### Searching among films with (010) faces for a given electron affinity

Which of 12 films with (010) faces has an electron affinity of 4.857 eV, within 0.100 eV? The electron affinity is calculated with r2SCAN in GPAW 26.7.0, one candidate at a time.

Previous calculations provide the band gap for each candidate, shown in the table.

```
candidate        crystal structure    film  band gap (eV)
Ge2SnN4(010)                P2_1/m   6.4 Å          0.947
Cu2SnS3(010)                    Cc   5.8 Å          0.179
ZnHg2Te3(010)                 Imm2   6.9 Å          1.340
Ga2InAs3(010)               Cmc2_1  10.6 Å          1.197
ZrO2(010)                   P2_1/c   7.8 Å          2.534
Nb2O5(010)                    Pmmn  19.5 Å          1.624
ZnCd2Te2Se(010)               Imm2   4.4 Å          1.879
Ag2S(010)                     Cmcm  13.9 Å          1.666
CaF2(010)                   Pmc2_1  12.5 Å          6.444
BaAg2SnS4(010)                I222  10.7 Å          1.588
Ga3As2P(010)                  Imm2   5.9 Å          0.668
Al3AsPN(010)                  Imm2   3.7 Å          1.619
```

Guide for the choice: in earlier results for films with (010) faces, the electron affinity was mostly smaller where the band gap was larger.

Starting with ZrO2(010), the electron affinity comes out at 1.272 eV. Since that is too low, Cu2SnS3(010), with a smaller band gap of 0.179 eV, is next. Result: 4.870 eV. The crystal fits the target 4.857 eV. The search is finished.